**Which pressure gives GaIn3Te2Se2 (F222) the lattice parameter c we want?**

Using PET-OMat-S in UPET 0.3.1, I look for the pressure at which the lattice parameter c of GaIn3Te2Se2 (F222) equals 11.0940 Å, within 0.0400 Å. You can choose among 0, 1.5, 3 and 4.5 GPa, since these are the settings at which runs can be done.

I start at 0 GPa and get 11.8618 Å. With the value too high, I look at what we know: pressure usually shortens the lattice parameters. This points me to 3 GPa, and that run gives 11.3255 Å.

Drawing a straight line through the last two results, I expect the target near 4.3 GPa. I run the closest available setting, 4.5 GPa, and get 11.1191 Å. This meets the target of 11.0940 Å within the tolerance, and the search stops.